**Screening single layers by effective electron mass**

Task: which of 12 single layers has an effective electron mass of 0.49 mₑ, within 0.07 mₑ? We calculate the effective electron mass with r2SCAN+rVV10 in the unnamed plane-wave code, one candidate at a time. We already know the minimum direct gap of every candidate from earlier calculations:

```
candidate   minimum direct gap (eV)
BN                            5.366
MoTe4Br                       1.330
Bi2Te3                        1.487
V2MoO8                        2.084
WMoTe4                        1.172
ZnGeSn2O4                     2.736
W4S3O5                        1.990
ZnSn2O3                       2.502
Bi3SbTe5Se                    1.343
MoO3                          3.113
MoTe2                         1.173
V2O5                          2.756
```

Among single layers, the effective electron mass is mostly larger where the minimum direct gap is larger. This is known from earlier results. We choose candidates with it in mind.

For ZnGeSn2O4, the first candidate, the effective electron mass is 1.98 mₑ. The value is above the target. So the next crystal should have a smaller minimum direct gap. WMoTe4 has 1.172 eV, and it gives 0.40 mₑ. A straight line through the last two results reaches the target at a minimum direct gap of about 1.261 eV. The nearest remaining candidate is MoTe4Br, with 1.330 eV. We get 0.47 mₑ. So this crystal is the one we wanted. We stop.